## Finding the biaxial strain in the (100) plane that gives ZrHf3Se8 (C2/m) a chosen density

For ZrHf3Se8 (C2/m), we want to find the biaxial strain in the (100) plane at which the density comes to 6.70 g/cm³, within 0.02 g/cm³. We answer this with calculations using r2SCAN+D3(BJ) in VASP 6.6.1. We cannot choose any setting we like here. The only ones we can run are -2, -1, 0, +1 and +2 %.

Our first calculation is at 0 %, and the result is 6.91 g/cm³. Let us use what we know from physics. The current value is too high, and stretching a crystal usually lowers its density. That points us toward +2 %, and the calculation gives 6.71 g/cm³. Because this is within the tolerance, the search is finished after two runs.